# Finding the biaxial strain in the (0001) plane that gives MgS (wurtzite) a chosen mean nearest-neighbour distance

Using VASP with PBEsol, runs at several values of the biaxial strain in the (0001) plane are made until the mean nearest-neighbour distance of MgS (wurtzite) is within 0.0010 Å of 2.4372 Å. Runs are available only at the following settings: -1.6, -0.8, 0, +0.8 and +1.6 %.

Starting at 0 %, the calculation gives 2.4444 Å. At this point the value is too high. We know that stretching a crystal usually moves its atoms apart. Following that, the next choice is -0.8 %, and the result is 2.4366 Å. That is within the tolerance, so the search ends here. An interpolation between the runs puts the point of exactly 2.4372 Å at about -0.738 %.